The task was to identify, among 12 films with (100) faces, a crystal with a minimum direct gap of 0.52 eV ± 0.10 eV. I calculated candidates one by one using r2SCAN in VASP 6.6.1.

The table below gives the mean nearest-neighbour distance of each candidate, taken from earlier calculations.

```
candidate        crystal structure    film  mean nearest-neighbour distance (Å)
Al2PN(100)                   P-4m2   8.9 Å                                 2.03
NaMgSb(100)                 P4/nmm  11.5 Å                                 2.92
Pb2SeS(100)                 P4/nmm   6.4 Å                                 2.70
TiGeO4(100)                P-42_1m   9.1 Å                                 1.85
NaZnSb(100)                 P4/nmm   8.8 Å                                 2.82
SiGeO4(100)                   Cmmm   6.1 Å                                 1.74
NaBF4(100)                    Cmcm   6.8 Å                                 1.55
TaNO(100)                   P2_1/c   9.8 Å                                 1.98
ZnCd2SeS2(100)               I-4m2   4.1 Å                                 2.38
Cs2PdI6(100)                I4/mmm   9.2 Å                                 2.97
Zn5SeS4(100)                  Imm2   7.7 Å                                 2.29
MgZn3CdSe5(100)               Imm2   4.1 Å                                 2.41
```

To choose among the candidates, I rely on earlier results for films with (100) faces, which show that those with a larger mean nearest-neighbour distance mostly have a smaller minimum direct gap.

1. I began with ZnCd2SeS2(100), whose minimum direct gap I calculated as 2.37 eV.
2. Since the value exceeds the target, I took NaZnSb(100), whose mean nearest-neighbour distance is larger at 2.82 Å. The result was 0.48 eV.

That matches the target of 0.52 eV within the tolerance, so this is the crystal I was after.